Calculations with PBE in the unnamed code were run on 11 crystals of two elements, one at a time, to find one whose density reached 10.6 g/cm³ within 0.3 g/cm³. The table gives the known mean atomic mass of every candidate.

| candidate | structure | mean atomic mass (u) |
|---|---|---|
| AlAu | P2_1/m | 111.98 |
| SrO2 | I4/mmm | 39.87 |
| SiSn | P-6m2 | 73.40 |
| GaN | P6_3/mmc | 41.87 |
| NiRu | P4/mmm | 79.88 |
| CaAg | CsCl type | 73.97 |
| LiMg | CsCl type | 15.62 |
| Y2O3 | C2/m | 45.16 |
| SiGe3 | C2/m | 61.49 |
| MnZn3 | Cu3Au type | 62.77 |
| Au7W | Im-3m | 195.33 |

Guide for the choice: in earlier results for crystals of two elements, those with a higher mean atomic mass mostly also had a higher density.

Started with LiMg, which gave 1.3 g/cm³.

Since the value was too low, the next candidate needed a higher mean atomic mass. AlAu, at 111.98 u, was run and gave 10.6 g/cm³.

The value fell within the tolerance, so the search ended with this crystal.